The question was which of these 13 crystals that contain phosphorus has a maximum zone-centre phonon frequency without LO shift of 707 cm⁻¹, give or take 20 cm⁻¹. I ran the candidates one by one with PET-OMat-S in UPET 0.3.1.

These are the bulk moduli from earlier calculations, one per candidate.

| candidate | structure | bulk modulus (GPa) |
|---|---|---|
| Al2Ga6PN7 | Cm | 149 |
| AlGa2AsP2 | Imm2 | 72 |
| B4PN3 | P3m1 | 259 |
| AlInP2 | R3m | 69 |
| Al5GaP5N | Cm | 87 |
| CdP2O6 | P-31m | 157 |
| InBAsP | R3m | 73 |
| CsMg4P3 | P4/mmm | 30 |
| In3Sb2P | Imm2 | 43 |
| LiMgP | P-62m | 59 |
| TaGaCd2P4 | Pmm2 | 62 |
| CuGeP2 | I-42d | 82 |
| Mg2PCl | P-6m2 | 50 |

The choice follows a trend seen for crystals that contain phosphorus: where the bulk modulus is higher, the maximum zone-centre phonon frequency without LO shift is mostly higher too.

1. The first run was for B4PN3. It gave a maximum zone-centre phonon frequency without LO shift of 1105 cm⁻¹.
2. The value was too high, so the next candidate needed a lower bulk modulus. CdP2O6 has 157 GPa. Its result was 872 cm⁻¹.
3. The last two results, on a straight line, call for a bulk modulus near 85 GPa. Among the remaining crystals, Al5GaP5N is closest with 87 GPa. Its result was 548 cm⁻¹.
4. That is too low, so I picked a crystal with a higher bulk modulus: Al2Ga6PN7, at 149 GPa. It gave 714 cm⁻¹.

That matches 707 cm⁻¹ within the tolerance. This is the one. It took four runs.